For MgGeN2 (R-3m), the aim is a mean nearest-neighbour distance of 2.1115 Å within 0.0005 Å. The strain along [0001] under uniaxial stress is varied, and each setting is calculated with PBE in VASP. Only the settings -0.8, 0, +0.8 and +1.6 % were available for the runs.

A first calculation at 0 % gives a value of 2.1044 Å. With the value too low, the choice of the next setting follows from the fact that stretching a crystal usually moves its atoms apart. Accordingly, +1.6 % is tried next, and it yields 2.1115 Å. This is within the tolerance, so +1.6 % is the answer, with a value of 2.1115 Å.